For TeSe3 (P4/mmm), the strain along [001] under uniaxial stress is sought at which the volume per atom comes to 24.56 Å³ (within 0.01 Å³). The runs use r2SCAN+D3(BJ) in VASP. Runs are possible only at the following settings: -0.8, 0, +0.8 and +1.6 %.

A first run at 0 % yields 24.40 Å³. +1.6 % is chosen next, because the value is too low and stretching a crystal usually gives it more volume. It gives 24.55 Å³. The target 24.56 Å³ is met within the tolerance, and the search ends.